Mean nearest-neighbour distance screening across crystals of space group R3m

Calculations with RPBE in SIESTA 5.4.2, done one candidate at a time, were used to find which of 11 crystals of space group R3m has a mean nearest-neighbour distance of 2.8813 Å, within 0.0300 Å. The mean atomic mass of each candidate is already known:

| candidate | mean atomic mass (u) |
|---|---|
| AlGa3Sb4 | 90.4 |
| GeSn6Pb9 | 165.6 |
| CdPbTeSe | 131.5 |
| ZnBe3Se3S | 45.2 |
| HfTaC | 123.8 |
| Cd5TeSe2S2 | 91.2 |
| BaPbSO | 98.1 |
| ZrTaC | 94.7 |
| TiTaC | 80.3 |
| Al5As3P2 | 42.2 |
| AlInBi2 | 139.9 |

In crystals of space group R3m, the mean atomic mass and mean nearest-neighbour distance have mostly moved together in earlier results: a higher mean atomic mass, a larger mean nearest-neighbour distance. That is used to pick the next candidate.

HfTaC first: 2.2223 Å. Below target, so the next candidate has a higher mean atomic mass: GeSn6Pb9 at 165.6 u. It gives 2.9650 Å. Too high. Moving to a lower mean atomic mass, I ran AlInBi2 (mean atomic mass 139.9 u) and got 2.8678 Å. That is close enough to 2.8813 Å to be within the tolerance, so this crystal is the one sought.